The question taken up next concerns AlGa5In2P8 (P3m1): which strain along [1-100] under uniaxial stress gives it a band gap of 0.440 eV, to within 0.010 eV? It is settled by calculations with PBEsol+D3 in SIESTA 5.4.2. The structures used here are those obtained from a preceding relaxation with PBEsol. Calculations are available at 0, +1, +2 and +3 % and at no other settings.

The search opens with a run at 0 %, which gives 0.713 eV. The first run was placed at one end of the range of settings, and its result came out too high. Only settings on one side are left to try, so the search moves to +1 %, which gives 0.627 eV. A straight line through the last two runs reaches the target at about +3.2 %. The nearest available setting is +3 %, which gives 0.439 eV. The target of 0.440 eV is thereby met within the tolerance, after three runs in all.